### Matching a target surface energy within films that contain antimony

The study searches 9 films that contain antimony for one with a surface energy of 1.693 J/m², within 0.060 J/m². We compute the surface energy for one candidate after another, using r2SCAN+D3(BJ) in the unnamed plane-wave code. Previous calculations supply the mean nearest-neighbour distance for each candidate, listed here.

```
candidate          crystal structure    film  mean nearest-neighbour distance (Å)
Hf2AlPt2Sb(110)                I-42d   8.8 Å                                2.598
SrCaSbI(110)                  P4/mmm   9.9 Å                                3.183
Al2SbP(11-20)                    R3m  18.5 Å                                2.428
In6SbAs2P3(10-10)               P31m  19.5 Å                                2.575
Li9Bi2Sb(001)                   Immm  21.0 Å                                2.771
Hf2InPt2Sb(110)                I-42d   4.5 Å                                2.624
LiSbO3(11-20)                    R-3  10.4 Å                                1.955
InAu3Sb2(001)                 I4/mmm   8.6 Å                                2.748
LaSbO4(100)                     Pbcn   8.1 Å                                2.014
```

Earlier results for films that contain antimony show that those with a larger mean nearest-neighbour distance mostly have a lower surface energy. This guides the choice of candidates. For InAu3Sb2(001), the first candidate, we obtain a surface energy of 0.494 J/m². Since the value lies below the target, we choose a smaller mean nearest-neighbour distance and calculate LaSbO4(100) (2.014 Å), which gives 1.455 J/m². The result falls short of the target. We therefore pick LiSbO3(11-20), whose mean nearest-neighbour distance is smaller at 1.955 Å, and obtain 1.678 J/m². It is the crystal the search is after, so no further candidate is checked.